The target is a Fermi velocity of 7.16 ×10⁵ m/s for Ru (hcp), within 0.01 ×10⁵ m/s, and the setting to find is the pressure. The runs used PBEsol in VASP 6.6.1. Runs are possible only at 0, 3, 6 and 9 GPa.

At 0 GPa, the first run gives 7.00 ×10⁵ m/s. With the first run at the limit of the range giving a value that was too low, every remaining setting lies on one side of it. Next in line was 3 GPa, which gave 7.08 ×10⁵ m/s. Drawing a straight line through the last two results puts the target near 6.0 GPa. I ran the nearest setting, 6 GPa, and got 7.16 ×10⁵ m/s. The result is within the tolerance. The search is finished after three runs.